This section finds the number of layers giving GeS (Pnma) an electron affinity of 3.769 eV, within 0.009 eV, using rev-vdW-DF2 calculations in VASP 6.6.1. Calculations are available only at 1, 2, 3 and 4 layers.

Run 1: 2 layers, result 3.696 eV. Too low. To find the direction, the next run is made at 3 layers, giving 3.774 eV. This is within the tolerance, and the search ends.